Finding a crystal with a given volume per atom among crystals that contain fluorine

Among 10 crystals that contain fluorine, we looked for a crystal whose volume per atom came to 31.3 Å³, to within 0.4 Å³, running SevenNet-l3i5+D3(BJ) in SevenNet 0.13.0 for one candidate at a time. What we knew going in was the mean atomic mass of each candidate, shown below.

| candidate | mean atomic mass (u) |
|---|---|
| Cu5Cl4F (I4/mmm) | 47.9 |
| CuSbBr2F2 (Pmn2_1) | 63.9 |
| HgF2 (fluorite) | 79.5 |
| HfI2F2 (Cmmm) | 94.1 |
| YInF6 (P4/mmm) | 39.7 |
| Ba2SrPbI2Cl2F4 (Pm) | 80.8 |
| SiH22C16Br6N2F2 (P-1) | 16.1 |
| RbY2AgF8 (P2_1/m) | 43.6 |
| KNaCoF4 (I4mm) | 28.1 |
| Sr2SnPbF8 (P4mm) | 54.4 |

For crystals that contain fluorine, earlier results suggested that when the mean atomic mass was higher, the volume per atom was mostly larger too. That steered the choice.

1. The first candidate was HgF2, and its volume per atom came out as 14.7 Å³.
2. The value was too low. Next came HfI2F2, a crystal with a higher mean atomic mass (94.1 u), and it gave 31.1 Å³.

That matched the target of 31.3 Å³, and the search ended after two runs.